The target is a mean nearest-neighbour distance of 2.4003 Å for Si4Ge5Sn (R3m), with a tolerance of 0.0007 Å. The setting varied is the biaxial strain in the (0001) plane. Each run uses PBEsol in VASP 6.6.1. Calculations could be carried out at -2.25, -1.5, -0.75 and 0 % and at no other settings.

Run one is at -0.75 %, with a result of 2.4112 Å.

The result so far is too high. It is known that stretching a crystal usually moves its atoms apart. The next run therefore uses -2.25 %. It gives 2.4004 Å.

The result falls within the tolerance. In total, the search took two runs.